The goal is a volume per atom of 14.834 Å³ for Pt6Si2Ge (P31m), with a tolerance of 0.005 Å³, and the setting we vary is the biaxial strain in the (0001) plane. Each run is a PBEsol calculation in VASP. Runs exist for 0, +0.75, +1.5 and +2.25 %. Those are the only settings we can pick from.

Starting at 0 %, the result is 14.765 Å³. The current value is too low. It is known that stretching a crystal usually gives it more volume. Following that, the next setting is +1.5 %, with a result of 14.832 Å³. So the result falls within the tolerance, and the search is finished after two runs.